Which of 13 crystals that contain tin has a shear modulus of 67 GPa, within 2 GPa? The shear modulus is calculated with PBEsol in the unnamed code, one candidate at a time.

Values of formation energy, known from earlier calculations, are as follows for each candidate.

```
candidate,structure,formation energy (eV/atom)
CdAg2SnTe3S,Cm,-0.19
GeSn2Te3Se,Cm,-0.19
Sr4TiSnO8,C2/m,-2.81
AgSn2,fluorite,0.00
CdSnAsP,R3m,-0.05
Ti4InSnC2,P-6m2,-0.80
Cu2AuPd6Sn3,Pmmm,-0.39
GeSn4Te5,I4,-0.24
CdCu2SnSe3S,Cm,-0.36
Zr5Sn3,P6_3/mcm,-0.65
Ag2HgSnSe4,I-42m,-0.21
MgSnPbBr6,P312,-1.13
Ni2CuSn3,R-3c,-0.23
```

For crystals that contain tin, earlier results suggest that a higher formation energy usually comes with a lower shear modulus, so the choice follows that trend.

We start with Ag2HgSnSe4, which gives 13 GPa. The result is below the target. The next candidate should have a lower formation energy, and MgSnPbBr6 (formation energy -1.13 eV/atom) gives 11 GPa. The rule of thumb fails for MgSnPbBr6, whose result moved away from the target. The formation energy is a guide, not a complete description, and further candidates are needed. Since the value falls short of the target, we turn to a crystal with a lower formation energy, Sr4TiSnO8 (-2.81 eV/atom). Its result is 66 GPa. This matches the target of 67 GPa within the tolerance. The crystal sought has been found.